Selection of a crystal by formation energy from crystals that contain indium

Target: a formation energy of -2.042 eV/atom, within 0.080 eV/atom, among 15 crystals that contain indium. Each candidate is calculated in turn with PBEsol in GPAW. The table lists the known mean atomic mass of every candidate.

| candidate | structure | mean atomic mass (u) |
|---|---|---|
| Ga3InCd2S8 | C2 | 58 |
| AlInAg2Se4 | Ama2 | 84 |
| GaInSb2 | I-42d | 107 |
| BaIn2CoAg | I4mm | 107 |
| Al5InN6 | R3 | 28 |
| RbIn3Se2 | P6/mmm | 98 |
| Al2GaInSe6 | Pm | 71 |
| AlIn3N4 | Pm-3m | 53 |
| InCuSn2 | Pmma | 104 |
| In3SbAsP | P3m1 | 95 |
| ScInAg2F6 | Fm-3m | 49 |
| Sc2AlIn2N5 | C2/m | 42 |
| Sc3InO6 | R3 | 35 |
| AlIn2As3 | P-3m1 | 80 |
| Sr3Sc3In2C2 | P-4m2 | 65 |

For crystals that contain indium, earlier results show mean atomic masses and formation energies rising together in most cases, and the choice of candidates follows this.

We start with GaInSb2, which gives -0.107 eV/atom. The result is too high. Next is ScInAg2F6, whose mean atomic mass is lower (49 u), giving -2.092 eV/atom. This lies within tolerance, so this crystal is the one sought.